Among 15 crystals that contain lead, the one with a band gap of 1.122 eV, within 0.100 eV, was sought. The band gap was calculated for one candidate at a time at the HSE06 level with VASP 6.6.1. Prior to these calculations, all structures were relaxed at the PBE+D3(BJ) level.

The candidates are listed below together with their known mean atomic mass.

```
candidate          mean atomic mass (u)
SrPbPI (Pmm2)                     113.2
MnPbI4 (R-3m)                     128.3
HgPbTeSe (P6_3mc)                 153.6
Al2GePbO6 (P-3m1)                  43.0
SiPbN2 (P3m1)                      65.8
SnPbI6 (R3)                       135.9
PbI2 (R-3m)                       153.7
ZnPbTeSe (R3m)                    119.8
CaPbI4 (P2/m)                     125.8
TiAl2PbO6 (P-3m1)                  40.5
Sn3PbO4 (Pmm2)                     78.4
BePbN2 (P-6m2)                     61.1
TiPb9O11 (P4)                      99.5
GePbCO (P3m1)                      77.0
SnPbO2 (P4mm)                      89.5
```

Among crystals that contain lead, a higher mean atomic mass has been found in earlier results to go mostly with a larger band gap, and the selection was guided accordingly.

A value of 2.925 eV was obtained for the first candidate, PbI2.

A crystal with a lower mean atomic mass was required, since the result was too high. For TiPb9O11, with 99.5 u, the calculation yielded 2.451 eV.

The result lay above the target. Accordingly, a candidate with a lower mean atomic mass was selected, namely BePbN2 (61.1 u), which gave 0.000 eV.

A straight line through the last two results put the target at a mean atomic mass of about 78.7 u. Of the candidates left, Sn3PbO4 came nearest, at 78.4 u, and gave 0.752 eV.

Fitting a straight line to the last two results pointed to a mean atomic mass of about 86.9 u. Next was SnPbO2, with 89.5 u, the nearest available. Result: 1.122 eV.

This crystal is therefore the one that was sought, and the search was ended.